Here we have 11 crystals of three elements, and we want the one whose elastic constant C33 is 420 GPa, within 6 GPa. We'll compute elastic constant C33 candidate by candidate with SevenNet-0+D3(BJ) in SevenNet. From earlier calculations we already know the mean nearest-neighbour distance for every candidate. The table lists them.

| candidate | structure | mean nearest-neighbour distance (Å) |
|---|---|---|
| Hf3Se2S4 | P-3m1 | 2.57 |
| ScIn3O6 | R3 | 2.12 |
| GaIn4P5 | R3m | 2.49 |
| CaInAs | P3m1 | 2.83 |
| Sc3BiO6 | R3 | 2.10 |
| GaInSe2 | P-6m2 | 2.56 |
| In4Se3S | P3m1 | 2.63 |
| MoTeSe | R3m | 2.60 |
| In3BiO6 | R3 | 2.17 |
| HfSi6C7 | R3m | 1.89 |
| Sb2Te2S | R3m | 2.90 |

For crystals of three elements, a larger mean nearest-neighbour distance has mostly gone with a lower elastic constant C33 in earlier results, so that's a useful guide here.

The first candidate is In3BiO6, which gives 149 GPa.

This is too low. A crystal with a smaller mean nearest-neighbour distance is next. This is Sc3BiO6, with a mean nearest-neighbour distance of 2.10 Å. It gives 178 GPa.

Too low. Next is HfSi6C7, whose mean nearest-neighbour distance is smaller at 1.89 Å, and it gives 423 GPa.

That matches the target of 420 GPa within the tolerance, so this crystal is the one we wanted.